Search across 9 crystals that contain titanium. Target Debye temperature: 421 K ± 10 K. Each candidate is run with SevenNet-0 in SevenNet.

Mean nearest-neighbour distance of the candidates, from earlier calculations:

```json
[
  {"candidate": "TiNb2C", "structure": "R-3m", "mean nearest-neighbour distance (Å)": 2.38},
  {"candidate": "Hf2Ti2NbC3N2", "structure": "Imm2", "mean nearest-neighbour distance (Å)": 2.21},
  {"candidate": "Sr2TiBiO6", "structure": "P4/mmm", "mean nearest-neighbour distance (Å)": 2.19},
  {"candidate": "ZrTi2TaO8", "structure": "Cmm2", "mean nearest-neighbour distance (Å)": 1.99},
  {"candidate": "Ti3Mn4Mo", "structure": "Fmmm", "mean nearest-neighbour distance (Å)": 2.57},
  {"candidate": "TiWSi2", "structure": "Pmc2_1", "mean nearest-neighbour distance (Å)": 2.53},
  {"candidate": "TiPbSeO2", "structure": "P4/mmm", "mean nearest-neighbour distance (Å)": 2.28},
  {"candidate": "TiSiO4", "structure": "I4_1md", "mean nearest-neighbour distance (Å)": 1.80},
  {"candidate": "TiNb3O8", "structure": "Cmmm", "mean nearest-neighbour distance (Å)": 2.02}
]
```

Among crystals that contain titanium, earlier results link a larger mean nearest-neighbour distance to a lower Debye temperature in most cases. The search uses this to pick the next candidate.

First candidate: Hf2Ti2NbC3N2. Debye temperature: 583 K. Result too high. Next candidate TiNb2C, mean nearest-neighbour distance 2.38 Å, larger than before. Result 318 K. The last two points, joined by a straight line, reach the target at mean nearest-neighbour distance ≈ 2.31 Å. Next TiPbSeO2 (2.28 Å): 345 K. After three runs, the search stops here. The trend in the results and the search rule place the wanted mean nearest-neighbour distance between 2.21 Å and 2.28 Å, and no untried crystal has a value there. The nearest was TiPbSeO2's, at 345 K.